Here's a search for the biaxial strain in the (11-20) plane at which ZnCdO2 (R3m) has a volume per atom of 14.545 Å³ (tolerance 0.010 Å³). All runs are PBE, done in VASP. The calculations can only be done at -1, -0.5, 0, +0.5 and +1 %. Any answer has to come from that set.

The first setting tried is 0 %, which gives 14.607 Å³. The value so far is too high. Since stretching a crystal usually gives it more volume, the next setting to try is -0.5 %, which gave 14.544 Å³. This one is inside the tolerance, which ends the search.